The question is which of 13 crystals that contain selenium reaches a minimum direct gap of 0.55 eV, within 0.07 eV. Candidates are calculated one after another using AM05+U in VASP 6.6.1. Each candidate and its mean nearest-neighbour distance, computed earlier:

```
candidate           mean nearest-neighbour distance (Å)
Zn2CdSe3 (P3m1)                                   2.450
BeSe (zinc blende)                                2.227
CdSe (zinc blende)                                2.647
GaCuSeS (Cc)                                      2.313
Zn3CdSe2S2 (P3m1)                                 2.371
Zn2Cd2SeS3 (P3m1)                                 2.407
Zn2Pb2SeS3 (P3m1)                                 2.499
Zn3HgSe2S2 (P3m1)                                 2.373
Cd5Te3Se2 (I-4m2)                                 2.730
ZnSe (zinc blende)                                2.417
Mg2Zn2SeS3 (P3m1)                                 2.373
Zn2Hg2SeS3 (P3m1)                                 2.412
MgZn3Se2S2 (P3m1)                                 2.365
```

The choice follows earlier results for crystals that contain selenium: those with a larger mean nearest-neighbour distance mostly have a smaller minimum direct gap.

First candidate: GaCuSeS, with a minimum direct gap of 1.17 eV.

That is too high, so the next candidate should have a larger mean nearest-neighbour distance: Zn2Cd2SeS3, with 2.407 Å, which gives 1.44 eV.

For Zn2Cd2SeS3 the value moved away from the target, against the rule of thumb. The mean nearest-neighbour distance alone does not decide, and the search continues. Since the value is too high, Zn2Pb2SeS3 is tried next for its larger mean nearest-neighbour distance of 2.499 Å. It gives 1.20 eV.

Since the value is too high, CdSe is tried next for its larger mean nearest-neighbour distance of 2.647 Å. It gives 0.56 eV.

That matches the target of 0.55 eV within the tolerance. Search done after four runs.